Finding the share of Sb replaced by As at which Li3Sb (I4/mmm) reaches a target lattice parameter b

Question: what share of Sb replaced by As gives Li3Sb (I4/mmm) a lattice parameter b of 4.62 Å, within 0.02 Å? The runs below use r2SCAN as implemented in the unnamed plane-wave code. The settings I can compute are limited to 0, 33.3, 66.7 and 100 %.

Starting at 66.7 %, I get 4.44 Å.

Too low so far. I probe 33.3 % to see which way the value moves, and obtain 4.54 Å.

A straight line through the last two runs reaches the target at about 7 %. The nearest available setting is 0 %, which gives 4.63 Å.

That is within the tolerance, so the search ends here.

All runs from this brief appear below in the order in which they were made.

| share replaced (%) | b (Å) |
|---|---|
| 66.7 | 4.44 |
| 33.3 | 4.54 |
| 0 | 4.63 |